Finding the strain along the line at right angles to a shortest lattice vector under uniaxial stress that gives WMoS4 (single layer) a target band gap

At what strain along the line at right angles to a shortest lattice vector under uniaxial stress does the band gap of WMoS4 (single layer) come to 1.76 eV, within 0.01 eV? To find out, we ran PBE calculations in the unnamed plane-wave code at several settings. The calculations can only be carried out at -1.5, -0.75, 0, +0.75 and +1.5 %, so the answer has to come from among these settings.

At 0 %, the first calculation yields 1.71 eV. Because the result is too low and the trend is not yet known, a second calculation follows at -0.75 %, with 1.73 eV.

A straight line through the last two runs reaches the target at about -1.88 %. The nearest available setting is -1.5 %, and it gives 1.76 eV. The result is within the tolerance, which completes the search after three runs.